This section concerns the share of In replaced by Ga needed for the band gap of In2HgSe4 (I-4) to reach 2.161 eV, within a tolerance of 0.020 eV. I ran PBE0@PBE calculations in GPAW at successive settings. For the geometries, I used structures relaxed beforehand with a different method, r2SCAN. Calculations can be carried out only at the following settings: 0, 25, 50, 75 and 100 %.

My first run used 0 % and gave a value of 2.067 eV. My first run, at an end of the range of settings, fell short of the target. With every remaining setting on one side of it, I continued with 50 % and obtained 2.286 eV. From a linear estimate through the last two points, the target should lie at roughly 21 %. I chose 25 % as the nearest available setting, which gave 2.158 eV. With this value inside the tolerance, I stopped the search after three runs in total.